Finding the biaxial strain in the (0001) plane that gives In2AsP (P3m1) the wanted mean nearest-neighbour distance

Task: find the biaxial strain in the (0001) plane at which the mean nearest-neighbour distance of In2AsP (P3m1) reaches 2.574 Å, within 0.001 Å. Each trial is an LDA calculation in VASP. Runs can only be set up at the following settings: 0, +1, +2 and +3 %.

The first run, at 0 %, gives 2.553 Å. So far the result is too low, and it is known that stretching a crystal usually moves its atoms apart. The search therefore continues with +1 % and obtains 2.562 Å. Next, a linear estimate from the last two runs gives about +2.3 %, so the run is made at +2 %. It gives 2.569 Å. A straight line through the last two runs reaches the target at about +2.7 %. The nearest available setting is +3 %, which gives 2.574 Å. With this, the result is within the tolerance and we stop after four runs.